The Young's modulus of crystals that contain carbon and the closest match to a target

Of 12 crystals that contain carbon, one is sought whose Young's modulus comes to 335.86 GPa, within 20.00 GPa. Each candidate is calculated in turn with PET-OMat-S in UPET 0.3.1. The following table lists the volume per atom for every candidate, taken from earlier calculations.

\begin{tabular}{lrr}
\hline
candidate & structure & volume per atom (Å³) \\
\hline
Cs4CuRhC4 & P-3m1 & 29.29 \\
Ta2Cr3CN4 & Amm2 & 9.34 \\
Si4Ge5Pb2C & P3m1 & 22.83 \\
TiTaWC3 & C2/m & 10.63 \\
TaNb2C3 & P-6m2 & 11.70 \\
Ge4C & I-4m2 & 18.51 \\
K4ZnSeC & R3m & 32.41 \\
Hf4AlInC2 & P-6m2 & 17.25 \\
Ti3CN2 & Cmcm & 9.80 \\
Zr3CN2 & P-3m1 & 12.47 \\
Ta3Mo3Si2C4 & P3m1 & 12.45 \\
VSiC2 & R3m & 11.07 \\
\hline
\end{tabular}

Earlier results for crystals that contain carbon show that those with a larger volume per atom mostly have a lower Young's modulus. This guides the choice among the candidates.

1. The search starts with Ge4C, which gives 134.15 GPa.
2. The value is too low. With a smaller volume per atom of 9.34 Å³, Ta2Cr3CN4 is next and gives 485.75 GPa.
3. Drawing a straight line through the last two results gives a volume per atom of about 13.25 Å³. Zr3CN2, with 12.47 Å³, lies nearest and yields 349.62 GPa.

The result lies within the tolerance, so this crystal is the one sought. The search took three runs.